We determine the biaxial strain in the (0001) plane at which the density of MoSeS (P-6m2) reaches 6.250 g/cm³ within 0.020 g/cm³, using LDA calculations in GPAW. The accessible settings are limited to -2, -1, 0, +1 and +2 %.

At 0 %, the initial calculation yields 6.334 g/cm³. Because stretching a crystal usually lowers its density, a result that is too high points to +2 % as the next setting. This run gives 6.143 g/cm³. A straight line through the last two runs reaches the target near +0.9 %. The nearest available setting, +1 %, gives 6.238 g/cm³. Agreement with the target of 6.250 g/cm³ is within the tolerance, which concludes the search after three runs.